The target is a minimum direct gap of 0.70 eV for Ga2In6Se5S3 (Pm), to within 0.02 eV. Runs with PBE+D3(BJ) in VASP 6.6.1 at different values of the biaxial strain in the (001) plane are used to locate it. The available settings for this search are -2.4, -1.6, -0.8 and 0 %, so the answer has to be taken from these alone.

We begin at 0 %, which yields 0.56 eV. The starting setting was at one end of the range, and the value it produced is too low. This leaves only settings on one side to try. We therefore continue with −1.6 %, which yields 0.86 eV. A straight line through the last two runs reaches the target at about −0.75 %. The nearest available setting is −0.8 %, which gives 0.71 eV. The result is close enough to the target of 0.70 eV, and the search stops after three runs.

All runs discussed so far are summarized in the following table, listed in the sequence in which they were carried out.

| strain (%) | minimum direct gap (eV) |
|---|---|
| 0 | 0.56 |
| −1.6 | 0.86 |
| −0.8 | 0.71 |